Among 14 crystals of three elements, we look for one with a Debye temperature of 171 K, within 20 K. The Debye temperature is calculated with MACE-MPA-0 in MACE for one candidate after another.

Before any calculation, we already know the mean atomic mass of each candidate, as listed below.

```
candidate          mean atomic mass (u)
CoNi2Cu (P2/m)                     60.0
TiMoN2 (P4/mmm)                    43.0
NbMnC2 (P6_3/mmc)                  43.0
La3AlN (Pm-3m)                     91.5
FeCo3Pt4 (P-4m2)                  126.6
TiAl2Ru3 (P4/mmm)                  67.5
CrMoN2 (Pmm2)                      44.0
In7As6P (R3m)                      91.7
Pt4SiGe (C2/m)                    146.8
In2CS (P3m1)                       68.4
LiAlO2 (R-3m)                      16.5
ZnSnSb2 (I-42d)                   106.9
Pb2SeS (C2/m)                     131.4
Li2CeP2 (P4/nmm)                   43.2
```

A useful guide comes from earlier results for crystals of three elements. Those with a higher mean atomic mass mostly have a lower Debye temperature, so we pick candidates with this in mind.

1. First we calculate CrMoN2 and find 720 K.
2. This is too high, so we turn to a crystal with a higher mean atomic mass: Pb2SeS, whose mean atomic mass is 131.4 u. It gives 188 K.

The search is finished, since this crystal comes close enough to 171 K. It took two runs.